Calculations with PET-OMAD-S in UPET are used to find, among 10 crystals that contain germanium, a crystal whose density equals 5.6 g/cm³ to within 0.2 g/cm³. Only one candidate is calculated at a time. Known values of the mean atomic mass are collected for every candidate in the table below.

```
candidate   structure  mean atomic mass (u)
Pt6SiGe2          P-6                 149.3
BaGe2Sn          Cmcm                 100.3
Si12GeC3           Pm                  27.9
LaSiGe          I-4m2                  79.9
Ge2Pb5C3          R3m                 121.7
Zr2SiGeO8         I-4                  34.3
WSi2GeO8           P3                  36.7
ScInGeSe4       I-4m2                  78.3
KNaGe7           P3m1                  63.4
TaMoSi2Ge2         Cm                  79.7
```

Among crystals that contain germanium, earlier results indicate that the density is mostly higher where the mean atomic mass is higher. This trend was used in selecting candidates.

The calculation for Si12GeC3, chosen as the first candidate, gives 2.9 g/cm³. With the result below the target, KNaGe7 is selected next for its higher mean atomic mass of 63.4 u. This yields 5.0 g/cm³. The straight line through the latest two results reaches the target near a mean atomic mass of 73.5 u. ScInGeSe4, whose mean atomic mass of 78.3 u is the closest of the remaining candidates, is calculated next and gives 5.5 g/cm³. This is within the tolerance of the target, 5.6 g/cm³, and this crystal is therefore identified as the one sought. The search ended after three runs.